This section determines the biaxial strain in the (100) plane at which the density of LuNbSi2O8 (I-4m2) reaches 5.631 g/cm³, within 0.020 g/cm³. The answer is obtained from PBEsol calculations in VASP. The available runs are restricted to the settings 0, +1.2, +2.4 and +3.6 %.

The search starts at 0 %, where the result is 5.829 g/cm³.

The last value was too high. Because stretching a crystal usually lowers its density, the search continued at +2.4 %, where the value is 5.625 g/cm³.

This lies within the tolerance, and the search is complete after two runs.

From interpolation between the runs, exactly 5.631 g/cm³ corresponds to a setting of about +2.33 %.